## Looking for the biaxial strain in the (001) plane that gives AlGaN2O8 (C2) the wanted strain normal to the plane

We want the strain normal to the plane of AlGaN2O8 (C2) at -0.621 %, within 0.100 %, and need the biaxial strain in the (001) plane that gets us there. Method: PBE, program: CP2K. The available settings are limited to -1.6, -0.8, +0.8 and +1.6 %, and the answer must be sought among these.

Run 1 at -0.8 % gives 0.612 %.
With the value too high and knowing that a crystal that is stretched in a plane usually gets thinner across it, we step over to +1.6 %. That run gives -1.171 %.
The linear estimate says about +0.86 %. We ran the nearest available setting, +0.8 %, and got -0.581 %.
That is within the tolerance, so the search stops here after three runs.